We sought the strain along [100] under uniaxial stress at which the minimum direct gap of TaNbN2 (C2) reached 0.49 eV to within 0.01 eV, using PBE calculations in VASP 6.6.1. The available runs covered -3.6, -2.4, -1.2 and 0 % and no other settings.

At -3.6 %, the first result was 0.33 eV. With the first run at one end of the range and its value too low, the remaining settings all lay on one side. We ran -1.2 % next and obtained 0.49 eV. The value was within the tolerance, which ended the search.